**Which of the crystals that contain silicon has the required density?**

Worked exercise: from a list of 11 crystals that contain silicon, identify one with a density of 5.98 g/cm³, give or take 0.20 g/cm³. The calculations use PBEsol in GPAW 26.7.0 and are done one by one.

Each candidate's mean atomic mass is available in advance, and the values are set out below.

| candidate | structure | mean atomic mass (u) |
|---|---|---|
| ZrHfTi2Si4 | Pmmm | 59.7 |
| VCoSi | half-Heusler | 46.0 |
| CoNiSi2Ge2 | P4mm | 53.2 |
| NbPtSi2 | Pmmm | 86.0 |
| Li2Si | R-3m | 14.0 |
| W3MoSi8 | C2/m | 72.7 |
| Si3Sn2 | C2/m | 64.3 |
| Si3Ge8Sn6C3 | Pm | 70.7 |
| SnSiO4 | I4_1md | 35.1 |
| SnSiO4 | I-4 | 35.1 |
| HfCo6Si6 | P6/mmm | 53.9 |

Earlier results for crystals that contain silicon show that those with a higher mean atomic mass mostly have a higher density. We use this to guide the choice.

We begin with CoNiSi2Ge2, and its density is found to be 6.41 g/cm³. To bring the value down, we move to VCoSi, whose mean atomic mass of 46.0 u is lower. Its result is 5.90 g/cm³. That matches the target of 5.98 g/cm³, so this crystal is the one sought.